We sought to identify which of 11 crystals of three elements has a band gap of 1.5 eV, to within 0.2 eV, by calculating the band gap of one candidate at a time with r2SCAN0+D4 in the unnamed code. Structural relaxation had been performed separately, using PBE, before the properties were calculated. For each candidate the mean atomic mass is already available, and the values are listed below.

```
candidate	mean atomic mass (u)
Zn3SeS2 (P3m1)	57
Cd3SeS2 (P3m1)	80
In2AsP (P-4m2)	84
In2PN (P-4m2)	69
Hg3SeS2 (P3m1)	124
NaNdS2 (R-3m)	58
Li2ClF (P3m1)	17
Al4Bi2O9 (Pbam)	45
ZnCd3O4 (C2/m)	58
In2SbP (P-4m2)	96
Al5As2P3 (R3m)	38
```

In previous work on crystals of three elements, crystals with a higher mean atomic mass were found for the most part to have a smaller band gap. This observation informed the order in which candidates were examined.

NaNdS2 was calculated first, with a band gap of 4.1 eV. To lower the value, a candidate with a higher mean atomic mass was selected. In2SbP, with 96 u, gave 1.0 eV. Fitting a straight line to the last two results suggests a mean atomic mass of roughly 90 u. In2AsP, at 84 u, is the closest of the candidates left and gave 1.5 eV. As the value lies within the tolerance, this is the crystal sought, found after three runs.